# Exercise: adjusting the strain along [1-100] under uniaxial stress to set the mean nearest-neighbour distance of W4Te3Se5 (P3m1)

We look for the strain along [1-100] under uniaxial stress that brings the mean nearest-neighbour distance of W4Te3Se5 (P3m1) to 2.5909 Å, with a tolerance of 0.0005 Å, using PBE+D3(BJ) calculations in GPAW. Calculations are possible at -1.5, -1, -0.5 and 0 %, but not at any setting in between.

We start at 0 %, which gives 2.5981 Å.

At this stage the value is too high. We know that stretching a crystal usually moves its atoms apart, so we move to −0.5 % and obtain 2.5946 Å.

A linear estimate from the last two runs puts the target at about −1.03 %. The nearest setting we can use is −1 %, giving 2.5911 Å.

This is within the tolerance, so the search stops here.